### The mean nearest-neighbour distance of crystals that contain chlorine and a search for a target value

Using PBEsol in the unnamed code, I calculate the mean nearest-neighbour distance of one candidate at a time until one of 12 crystals that contain chlorine reaches 3.172 Å, within 0.020 Å. The table below gives the mean atomic mass of each candidate, which is known in advance.

```
candidate           mean atomic mass (u)
TlCl (rock salt)                  119.91
YBi2ClO4 (P4/mmm)                  75.79
Li2MnCl4 (Cmmm)                    30.09
CaTiAsCl (Pmm2)                    49.58
ScZn2Te3Cl (P-6m2)                 84.85
Rb2WCl6 (Fm-3m)                    63.05
Ca2ClF3 (R3m)                      28.77
Ca2NCl (R-3m)                      32.40
Cs2PtI2Cl2 (Cmmm)                 112.23
Pb2ClF3 (R3m)                      84.47
Al2PCl (R-3m)                      30.10
PdPtCl4 (Pc)                       73.88
```

Within crystals that contain chlorine, the earlier data show that a higher mean atomic mass usually means a larger mean nearest-neighbour distance. This guides which crystal I look at next.

My first calculation is for Li2MnCl4, and it gives 2.511 Å. That is too low, so I turn to a crystal with a higher mean atomic mass: TlCl, whose mean atomic mass is 119.91 u. It gives 3.167 Å. This is the crystal I was looking for, so the search ends here.